The task was to find the biaxial strain in the (11-20) plane at which the minimum direct gap of ScGaN2 (P3m1) reached 1.81 eV, within 0.02 eV. This was answered with calculations using PBE in VASP 6.6.1. Only the settings 0, +1, +2 and +3 % were accessible to the calculations.

We started at 0 %, which gave 2.17 eV.

The opening run sat at one end of the range of settings, and its result was too high. That left settings on one side only, and the run at +1 % that followed gave 2.06 eV.

From the last two runs, a linear estimate placed the target near +3.3 %. We used the closest available setting, +3 %, and obtained 1.82 eV.

That result was close enough to 1.81 eV, so the search stopped after three runs.